### Matching a target interlayer binding energy among sheets that contain selenium

Here we search 9 sheets that contain selenium for an interlayer binding energy of 0.440 J/m², to within 0.007 J/m². Each candidate is calculated in turn with PBE+D3(BJ), using GPAW. Earlier calculations already give the layer spacing of each candidate:

```
candidate                           form  layer spacing (Å)
MoSe2      turned 180°, Se over a hollow              6.434
InSe                parallel, Se over Se              9.104
ScGeSbSe4        turned 180°, Se over Se             13.382
Ga2TeSe    turned 180°, Se over a hollow              8.042
GaInSe2          turned 180°, Se over In              8.225
PtSe2               parallel, Se over Pt              5.579
BiSbSe3             parallel, Se over Sb              9.786
Ga2SeS            turned 180°, S over Ga              7.888
PtSeS               parallel, Se over Pt              5.468
```

The choice is guided by a trend seen earlier for sheets that contain selenium: those with a larger layer spacing tend to have a lower interlayer binding energy.

For the first candidate, Ga2TeSe, the calculated interlayer binding energy is 0.305 J/m². The result is below the target. Moving to a smaller layer spacing, we try PtSeS (5.468 Å), which gives 0.436 J/m². That matches 0.440 J/m² closely enough, so this crystal is the one.